### Locating the biaxial strain in the (100) plane at which Nb3Al7Ru2 (Fmmm) attains a prescribed mean nearest-neighbour distance

We ask what biaxial strain in the (100) plane brings the mean nearest-neighbour distance of Nb3Al7Ru2 (Fmmm) to 2.651 Å, allowing a deviation of 0.001 Å. The answer is sought through calculations with MACE-MPA-0 in MACE. Runs are possible at no settings other than -1.5, -1, -0.5 and 0 %, so the question can be answered only to within the spacing of this set.

Starting at 0 %, one obtains 2.639 Å. The search began at an end of the available settings, where the result proved too low. With every remaining option on the opposite side, the natural next step was -1 %, and it produced 2.650 Å. With this value inside the tolerance, the search comes to an end.